Which of the 9 crystals that contain zinc reaches a band gap of 0.6 eV, within 0.1 eV? To answer this, rev-vdW-DF2 calculations in CP2K are run for one candidate at a time. Structures used here come from an earlier relaxation with r2SCAN. For every candidate, the known mean atomic mass is given in the following table.

| candidate | structure | mean atomic mass (u) |
|---|---|---|
| ZrZn | CsCl type | 78.3 |
| ZnGePbSe4 | I-4 | 94.4 |
| ZnS | R3m | 48.7 |
| Zn5TeSeS3 | Imm2 | 63.0 |
| TiZnO3 | R-3 | 32.2 |
| ZnSiPbSe4 | I-4 | 88.1 |
| ZnSnPbSe4 | I-4 | 101.0 |
| Zn6Cd6TeSe2S9 | P31m | 68.4 |
| SrZn2Sb2 | P-3m1 | 92.4 |

In earlier results for crystals that contain zinc, the band gap is mostly smaller where the mean atomic mass is higher. This is used to choose the next candidate.

First in line is ZnSiPbSe4, whose band gap is 1.0 eV.

Since the result is above the target, the next candidate has a higher mean atomic mass. The choice is ZnSnPbSe4 (101.0 u), which gives 0.6 eV.

With this result, the crystal sought has been found.